Which of 11 crystals that contain zinc has a formation energy of -0.636 eV/atom, within 0.040 eV/atom? The formation energy is calculated for one candidate at a time with PBEsol in VASP. The mean atomic mass of each candidate is already known:

```
candidate	structure	mean atomic mass (u)
Mg7ZnTeSeS6	Cm	39.7
ZnCS3	R-3c	34.7
Na2ZnSe2	Ibam	53.9
Mg3Zn2S5	Immm	36.4
Zn2Cd2TeS3	R3m	72.4
Mg3ZnO4	P-43m	25.3
Mg5Zn3TeSeS6	Cm	44.8
Ba3Zn2Cd	P-3m1	109.2
ZnHgSeO	P3m1	90.2
ZnCd3SeS3	Ima2	72.2
Zn3CdO4	Imm2	46.6
```

The choice follows a trend from earlier results for crystals that contain zinc: where the mean atomic mass is higher, the formation energy is mostly higher as well. The first calculation, for Zn2Cd2TeS3, gives a formation energy of -0.554 eV/atom. To bring the value down, the next choice has a lower mean atomic mass: ZnCd3SeS3, with 72.2 u, giving -0.632 eV/atom. This is the crystal the search was looking for. It took two runs.